The aim is the pressure giving Ti8CN3 (P2/m) a density of 5.00 g/cm³, within 0.01 g/cm³, found by PET-OMat-S calculations in UPET. Values exist only at 0, 3, 6, 9 and 12 GPa, with no intermediate settings.

The first run, at 6 GPa, gives 4.93 g/cm³. It is known that pressure raises the density. As the value obtained so far is too low, 12 GPa is chosen next and yields 5.06 g/cm³. A straight line through the last two runs reaches the target at about 9.2 GPa, and the nearest available setting, 9 GPa, gives 5.00 g/cm³. The result matches the target of 5.00 g/cm³ within the tolerance, so the search ends after three runs.

All runs are summarized below in the order in which they were carried out.

| pressure (GPa) | density (g/cm³) |
|---|---|
| 6 | 4.93 |
| 12 | 5.06 |
| 9 | 5.00 |